This entry records the search for the pressure at which the lattice parameter c of Hf2Nb3N5 (R-3m) reaches 38.119 Å, within 0.040 Å. Each run is a PBEsol calculation performed in the unnamed plane-wave code. Calculations are available only at the following settings: 0, 5, 10 and 20 GPa.

At 0 GPa, the initial calculation yields 38.295 Å. So far the result is too high. It is known that pressure usually shortens the lattice parameters. The search therefore moves to 5 GPa, which yields 38.093 Å. This value meets the target of 38.119 Å within the tolerance, which concludes the search.